I am looking for the shear strain between [001] and [110] at which the maximum zone-centre phonon frequency without LO shift of MgCu (CsCl type) comes to 246.31 cm⁻¹ (within 0.60 cm⁻¹), using PET-OMat-S in UPET 0.3.1. My runs are restricted to 0, +0.75, +1.5 and +2.25 %.

At 0 % I get 235.19 cm⁻¹. First run: extreme setting, value too low. Remaining settings lie on one side. Run at +0.75 % gives 239.00 cm⁻¹. Fitting a line to the last two runs puts the target at about +2.19 %, so I went to +2.25 % as the nearest setting. It gives 246.21 cm⁻¹. This result lies within the tolerance, and I ended the search at this point.